Runs in SIESTA with optB88-vdW are used to find the biaxial strain in the (10-10) plane at which the mean nearest-neighbour distance of Mg3ZnO4 (R-3m) comes to 2.09 Å, to within 0.01 Å. Runs are possible only at -2.25, -1.5, -0.75 and 0 %.

At −0.75 %, the first calculation gives 2.12 Å. So far the result is too high. It is known that stretching a crystal usually moves its atoms apart. The search therefore moves to −1.5 %, which gives 2.11 Å.

The step was in the right direction but fell short. A run at −2.25 % gives 2.09 Å. That is within the tolerance, so the search ends here.